The question addressed here is what strain along [100] under uniaxial stress gives AlGa2SbAs2 (Pmn2_1) a band gap of 0.50 eV, allowing a deviation of 0.01 eV. It is answered by calculations with PBEsol in GPAW. Calculations are available only at -2.25, -1.5, -0.75 and 0 %.

At 0 %, the initial calculation yields 0.55 eV.

With the first run at the outermost setting and its value too high, only settings on the opposite side are left to consider. The next run, at -1.5 %, gives 0.50 eV. The result is within the tolerance, so no further runs are needed. The search required two runs in total.